The aim of this part of the work was to locate the biaxial strain in the (111) plane for which the volume per atom of Be4Se3S (P-43m) equals 16.359 Å³ within a tolerance of 0.040 Å³. The calculations were carried out with PET-OMat-S in UPET. Since runs are possible only at -3, -2, -1 and 0 %, the answer is restricted to these values.

The first calculation, at 0 %, gives 16.613 Å³. It is known that stretching a crystal usually gives it more volume. As the current result was too high, this pointed to −2 % as the next setting, and the run there gave 16.081 Å³. From a linear estimate through the previous two runs, the target should lie at about −1.0 %. The closest setting that can be used is −1 %, and it gives 16.346 Å³. The result is thus within the tolerance, and the search concluded after three runs in total.

The table below lists all of the runs described above in the order in which they were performed.

| strain (%) | volume per atom (Å³) |
|---|---|
| 0 | 16.613 |
| −2 | 16.081 |
| −1 | 16.346 |